The aim here is to find the biaxial strain in the (001) plane at which the density of Al2GeSe (I-42d) reaches 3.62 g/cm³, within 0.01 g/cm³. This is done with calculations using HSE06 in VASP 6.6.1. It should be kept in mind that runs are possible only at -2.4, -1.6, -0.8 and 0 %.

The first run, at 0 %, gives 3.59 g/cm³. Because stretching a crystal usually lowers its density, and the value at this point is too low, it makes sense to move to −1.6 %. This run gave 3.66 g/cm³.

From the last two runs, a straight line would reach the target near −0.69 %. Since the nearest available setting is −0.8 %, the next run uses it and gives 3.63 g/cm³. This meets the target of 3.62 g/cm³ within the tolerance, and the search ends.